**Screening of selenium-doped crystals for a chosen maximum gap near the Fermi level**

Among 10 selenium-doped crystals, one with a maximum gap near the Fermi level of 1.735 eV, within 0.050 eV, was sought by calculating candidates in sequence with the unnamed plane-wave code and PBEsol. For each candidate, the distance to the site's neighbours was already available from earlier calculations. These values are as follows.

```
candidate    crystal structure                      defect  mean distance to neighbours (Å)
ScVO4                 I4_1/amd  Se-doped, cell of 36 atoms                           2.1888
MgCd2Hg2Te5              I-4m2  Se-doped, cell of 30 atoms                           2.6855
Ca2SiO4                 I4/mmm  Se-doped, cell of 35 atoms                           2.3091
CdCu2SiS4               Pmn2_1  Se-doped, cell of 32 atoms                           2.4246
MgTi2O5                   Cmcm  Se-doped, cell of 48 atoms                           2.4603
MgWO4                     P2/c  Se-doped, cell of 24 atoms                           2.3005
AgCSN                     C2/c  Se-doped, cell of 32 atoms                           1.8050
BaLa2PdO5               P4/mbm  Se-doped, cell of 36 atoms                           2.2897
SiN2                      Pa-3  Se-doped, cell of 48 atoms                           2.0687
ZnCd5S6                   P3m1  Se-doped, cell of 36 atoms                           2.5533
```

Among selenium-doped crystals, a larger distance to the site's neighbours has mostly gone with a smaller maximum gap near the Fermi level in earlier results. This guided the choice of candidates. A first calculation for Se-doped ZnCd5S6 gave 1.064 eV. This is too low, so I turned to a crystal with a smaller distance to the site's neighbours: Se-doped CdCu2SiS4, whose distance to the site's neighbours is 2.4246 Å. It gave 1.009 eV. With Se-doped CdCu2SiS4, the value moved away from the target instead of toward it, so the distance to the site's neighbours cannot be the only factor. To bring the value up, I chose Se-doped ScVO4, whose distance to the site's neighbours is smaller at 2.1888 Å. Its result was 1.699 eV. Its value matches the target of 1.735 eV within the tolerance, so this is the crystal I was looking for.